Candidates: 12 crystals that contain germanium. Target mean nearest-neighbour distance: 2.60 Å, within 0.04 Å. Method: PBE in VASP, one candidate at a time. Below, each candidate appears with its known mean atomic mass.

| candidate | mean atomic mass (u) |
|---|---|
| W2Mo2Si7Ge (P4mm) | 69.07 |
| GeCO4 (F-43m) | 24.77 |
| GeSn3O8 (P3) | 46.40 |
| K2Au2GeSe4 (Fddd) | 95.63 |
| Si5GeC2 (Cmm2) | 29.63 |
| ScGeSbTe4 (I-4m2) | 107.11 |
| SiGe3 (C2/m) | 61.49 |
| Si10GeSn4C (Pm) | 52.52 |
| ZrCoSi2Ge2 (R3m) | 58.60 |
| GeSn2C3N8 (Pm) | 32.72 |
| Ge7Pb5 (P3) | 128.70 |
| TiGe3As4O2 (P1) | 59.74 |

The choice is guided by earlier results for crystals that contain germanium. There, a higher mean atomic mass usually means a larger mean nearest-neighbour distance.

Candidate one is GeCO4. Result: 1.44 Å. Too low. ScGeSbTe4, with a higher mean atomic mass of 107.11 u, comes next. It yields 2.96 Å. The linear estimate calls for a mean atomic mass near 87.61 u. The closest remaining candidate is K2Au2GeSe4, with 95.63 u. The result is 2.66 Å. The value lies above the target. A candidate with a lower mean atomic mass is needed. SiGe3, at 61.49 u, gives 2.45 Å. The result is too low. Next is W2Mo2Si7Ge, with a higher mean atomic mass (69.07 u). It gives 2.61 Å. The result matches 2.60 Å. This crystal is the answer.